### Finding the number of layers at which HfSe2 (CdI2 type) reaches a target electron affinity

We want to know at which number of layers the electron affinity of HfSe2 (CdI2 type) comes to 4.98 eV, allowing 0.01 eV either way. r2SCAN+rVV10 calculations in VASP will tell us. For the geometry, we used structures that had already been relaxed with PBE+D3(BJ). In this exercise, calculations are limited to 1, 2, 3 and 4 layers.

The calculation at 2 layers comes out at 5.06 eV.

Too high so far. Since one run says nothing about the direction, we add a run at 1 layer. It gives 4.98 eV.

The result is within the tolerance, and the search is finished after two runs.